Among 11 films that contain tantalum, we seek one whose ionisation energy equals 6.79 eV within 0.07 eV. The ionisation energy is computed with PBE in Quantum ESPRESSO 7.5, for a single candidate per run.

Previous calculations provide the mean nearest-neighbour distance of all candidates, and we summarise them in the table that follows.

<table>
<tr><th>candidate</th><th>crystal structure</th><th>film</th><th>mean nearest-neighbour distance (Å)</th></tr>
<tr><td>TaAlO4(010)</td><td>Pbcn</td><td>11.4 Å</td><td>1.8464</td></tr>
<tr><td>YTaO4(010)</td><td>P2/c</td><td>11.1 Å</td><td>1.9644</td></tr>
<tr><td>Ba2TaBiO6(010)</td><td>C2/m</td><td>12.2 Å</td><td>2.1403</td></tr>
<tr><td>LuTaO4(010)</td><td>Pc</td><td>10.2 Å</td><td>1.9461</td></tr>
<tr><td>LaTaN2F2(110)</td><td>Cmc2_1</td><td>3.7 Å</td><td>2.0400</td></tr>
<tr><td>LiTaO3(0001)</td><td>R-3</td><td>9.7 Å</td><td>1.9459</td></tr>
<tr><td>Ba2ScTaS6(11-20)</td><td>R-3</td><td>14.1 Å</td><td>2.5322</td></tr>
<tr><td>TaTlS3(010)</td><td>Pnma</td><td>7.1 Å</td><td>2.4176</td></tr>
<tr><td>TaNbO5(010)</td><td>Cm</td><td>3.9 Å</td><td>1.8571</td></tr>
<tr><td>LaTaO4(010)</td><td>Cmc2_1</td><td>7.5 Å</td><td>2.0324</td></tr>
<tr><td>Li2TaNbO6(11-20)</td><td>R-3</td><td>7.8 Å</td><td>1.9042</td></tr>
</table>

Previous results for films that contain tantalum suggest a rule we can use here: a larger mean nearest-neighbour distance mostly comes with a lower ionisation energy. We pick candidates accordingly.

For TaTlS3(010), the first candidate, the ionisation energy is 5.97 eV. The result is below the target. We therefore choose a candidate with a smaller mean nearest-neighbour distance, namely LaTaN2F2(110) (2.0400 Å), and obtain 5.48 eV. The result for LaTaN2F2(110) moved away from the target, against the rule of thumb. So the mean nearest-neighbour distance is not all that counts. We continue the search. We are below the target and go to a smaller mean nearest-neighbour distance: the calculation for TaAlO4(010), with a mean nearest-neighbour distance of 1.8464 Å, yields 6.99 eV. Joining the two latest results by a straight line, we expect the target near a mean nearest-neighbour distance of 1.8720 Å. We take TaNbO5(010), whose mean nearest-neighbour distance of 1.8571 Å is nearest, and obtain 6.74 eV. This crystal is therefore the one we were looking for, and the search ends after four runs.